This search looks for the share of Hf replaced by Zr at which the lattice parameter c of Hf2Si3Ge (C2) equals 5.117 Å, with a tolerance of 0.002 Å. The calculations are done with PBEsol in VASP 6.6.1. Only the settings 0, 25, 50, 75 and 100 % can be computed.

A first calculation at 100 % yields 5.165 Å.

A value too high at the extreme setting leaves settings on one side only. Of these, 75 % comes next. Its result is 5.153 Å.

A linear estimate from the last two results puts the target near 0 %. The closest setting available, 0 %, gives 5.117 Å.

This meets the tolerance. The search is complete.

The runs described above are listed below in the order in which they were made.

| share replaced (%) | c (Å) |
|---|---|
| 100 | 5.165 |
| 75 | 5.153 |
| 0 | 5.117 |